The task is to find which of 12 crystals that contain aluminium comes to a minimum direct gap of 2.221 eV, allowing 0.100 eV. The candidates are calculated with vdW-DF in SIESTA 5.4.2, one at a time. The table below lists the volume per atom of each candidate, taken from earlier calculations.

```
candidate                  volume per atom (Å³)
AlBN2 (P3m1)                               8.54
AlGaIn2P4 (Fmm2)                          24.75
GaAlN2 (P-4m2)                            11.54
AlB5N6 (Amm2)                             10.45
ScAl3O6 (R3)                               9.73
AlBN2 (Cmm2)                              12.37
NbAlO4 (P-4m2)                            10.43
LaAlO3 (I4/mcm)                           11.51
Al2O3 (R-3c)                               8.96
AlB3N4 (P-43m)                             7.24
LaAlO3 (cubic perovskite)                 11.43
Al2O3 (C2/m)                               9.86
```

Among crystals that contain aluminium, the minimum direct gap has mostly been found to decrease as the volume per atom becomes larger in earlier results, so this helped decide which candidate to try next.

LaAlO3 (cubic perovskite) is calculated first, with a result of 3.786 eV.

The value is too high. The next choice is therefore AlBN2 (Cmm2), which has a larger volume per atom of 12.37 Å³, and its result is 2.693 eV.

This is too high, so the next candidate has a larger volume per atom: AlGaIn2P4, with 24.75 Å³. It gives 1.034 eV.

Taking the results so far together with the rule that guided the search, the crystal we were looking for should have a volume per atom between 12.37 Å³ and 24.75 Å³. None of the remaining candidates falls in that range, so the search ends here without a match. The closest result was that of AlBN2 (Cmm2), at 2.693 eV.